**Finding the share of N replaced by P that gives AlGa5N6 (Cm) the wanted lattice parameter c**

The question here is at which share of N replaced by P the lattice parameter c of AlGa5N6 (Cm) reaches 7.65 Å, within 0.08 Å. I answer it with calculations using PBE in CP2K. The setup allows runs at 0, 16.7, 50, 83.3 and 100 %, with no settings in between or beyond these.

The first run, at 50 %, gives 8.36 Å.

This is above the target. To see how the value responds, I run at 83.3 % as well and get 8.99 Å.

A linear estimate from the last two points puts the target near 12 %. I run at 16.7 %, the closest setting, and get 7.93 Å.

Closer, but not there yet. I continue to 0 % and get 7.64 Å.

The result is within the tolerance, so no further runs are needed. The search took four runs in total.

The runs described so far are listed below in the order in which they were done.

```
share replaced (%)  c (Å)
50                   8.36
83.3                 8.99
16.7                 7.93
0                    7.64
```